At what biaxial strain in the (100) plane does the mean nearest-neighbour distance of SiGe (C2/m) come to 2.451 Å, within 0.001 Å? To find out, calculations were run with GFN1-xTB in tblite. Calculations are available only at the settings -1.5, -0.75, 0, +0.75 and +1.5 %.

The initial run is made at +1.5 % and gives 2.457 Å. At this stage the value was too high. It is known that stretching a crystal usually moves its atoms apart. The search therefore turned to +0.75 %, and the result was 2.451 Å. That result is within the tolerance, and the search is complete after two runs.